Finding the pressure that gives InPd (CsCl type) the wanted lattice parameter a

To find at which pressure the lattice parameter a of InPd (CsCl type) comes to 3.214 Å, within 0.003 Å, we ran calculations with PBEsol in VASP. Runs are possible at 0, 2.5, 5, 7.5 and 10 GPa and at no other setting.

At 0 GPa, the first calculation gives 3.249 Å. With the result too high, the choice of the next setting follows from the fact that pressure usually shortens the lattice parameters. Running 2.5 GPa gives 3.230 Å.

Drawing a straight line through the last two results gives about 4.6 GPa for the target. The closest setting that can be run is 5 GPa. It gives 3.213 Å. This meets the tolerance, and no further runs are needed.

The following table gives each run in turn, in the same order as the calculations were done.

```
pressure (GPa)  a (Å)
0               3.249
2.5             3.230
5               3.213
```